In this example, the question is at which share of Mo replaced by Nb the density of states near the Fermi level of MoS2 (P6_3/mmc) reaches 0.67 states/eV per atom, within 0.02 states/eV per atom. To answer it, we run calculations with r2SCAN+rVV10 in the unnamed plane-wave code. Keep in mind that runs can only be done at the following settings: 25, 50, 75 and 100 %.

As a first run, we take 50 %. This gives 0.49 states/eV per atom.

Too low so far. One run is not enough to tell the direction, so the next calculation is at 25 %, giving 0.27 states/eV per atom.

Next, we draw a straight line through the last two points. It meets the target near 70 %, so we run at 75 %, the closest setting, and get 0.58 states/eV per atom.

A straight line through the last two runs reaches the target at about 90 %. The nearest available setting is 100 %, which gives 0.68 states/eV per atom.

That is within the tolerance, so 100 % is the answer, with 0.68 states/eV per atom after four runs.